**Which of the crystals of three elements has the wanted minimum direct gap**

Let us find, among 13 crystals of three elements, one whose minimum direct gap is 5.513 eV within 0.200 eV. We calculate the candidates one by one with HSE06 in VASP 6.6.1. All crystal structures were first relaxed with PBEsol, and the calculations were then done on those structures.

For every candidate the mean atomic mass is already known. Here it is:

| candidate | structure | mean atomic mass (u) |
|---|---|---|
| MgZn5O6 | R3 | 37.27 |
| K6SeS2 | I4/mmm | 41.96 |
| Sc3InN4 | P4/mmm | 38.21 |
| Mg4CdS5 | I-4m2 | 36.99 |
| KZnF3 | cubic perovskite | 32.29 |
| GaInO3 | P6_3/mmc | 46.51 |
| YAl5N6 | P3m1 | 25.65 |
| In2IBr | Amm2 | 109.11 |
| OsTeSe | Pmn2_1 | 132.27 |
| HfGeO4 | P2_12_12 | 52.52 |
| LuAlO3 | R3m | 49.99 |
| ScAlO3 | P3m1 | 23.99 |
| K2Si4O9 | P-1 | 22.30 |

Earlier results for crystals of three elements show that those with a higher mean atomic mass mostly have a smaller minimum direct gap. We use this to guide the choice.

Starting with KZnF3, we get 8.009 eV.

Since the result exceeds the target, the next candidate has a higher mean atomic mass. This is HfGeO4 (52.52 u), which gives 4.904 eV.

The last two results define a straight line that meets the target at a mean atomic mass of around 48.55 u. The nearest remaining crystal is LuAlO3 (49.99 u), which gives 5.602 eV.

So this crystal is the one we were looking for.